At which pressure does the lattice parameter a of Ti3WO8 (P2/m) reach 4.6346 Å, within 0.0020 Å? Calculations with PBEsol in SIESTA 5.4.2 answer this. Only a discrete set of settings can be examined here, namely 0, 2.5, 5 and 7.5 GPa.

The search starts at 2.5 GPa, where the calculation gives 4.6568 Å. The value so far is too high. Since pressure usually shortens the lattice parameters, the next setting lies on the side that corrects this, and it is 5 GPa. It gives 4.6430 Å.

A straight line through the last two runs reaches the target at about 6.5 GPa. The nearest setting available is 7.5 GPa, which gives 4.6351 Å. With this result inside the tolerance, the search is complete. It took three runs.